Using LAK in VASP, the effective hole mass of 15 crystals of three elements is calculated one at a time until one comes to 1.709 mₑ, within 0.080 mₑ. Before these calculations, the structures had been relaxed with r2SCAN.

Earlier calculations give the band gap for every candidate, as follows:

```
candidate	band gap (eV)
Zr3SiO8 (P2/m)	3.334
Al5InP6 (P3m1)	2.040
CdPb2S3 (Immm)	1.242
Ta8Ag2O21 (C2/m)	2.804
Sr3Ga2O6 (I4/mmm)	1.940
Al4GaP5 (Imm2)	2.354
AlBAs2 (I2_12_12_1)	1.559
Mg8Te7Se (Pmm2)	3.059
SiSn3O8 (P2/m)	2.601
SiGe4Sn (I-4m2)	0.556
GaInP2 (Pmn2_1)	2.001
Zn2CdSe3 (Cmc2_1)	1.988
AgNbO3 (R-3c)	1.699
Al5GaN6 (Amm2)	3.892
Al2AsP (Cm)	2.173
```

Earlier results for crystals of three elements show that those with a larger band gap mostly have a larger effective hole mass, so I used that to guide the choice. Starting with AlBAs2, the result was 0.352 mₑ. The result lies below the target. The next candidate was Ta8Ag2O21, with a larger band gap of 2.804 eV, and it gave 3.118 mₑ. From the two latest results, a straight line suggests a band gap of roughly 2.170 eV. Among the remaining candidates, Al2AsP is closest with 2.173 eV. Its result was 0.339 mₑ. A straight line through the last two results puts the target at a band gap of about 2.484 eV. Of the candidates left, SiSn3O8 comes nearest, at 2.601 eV, and it gave 1.657 mₑ. Since that is close enough to 1.709 mₑ, this crystal is the one the search was meant to find, and the search ends after four runs.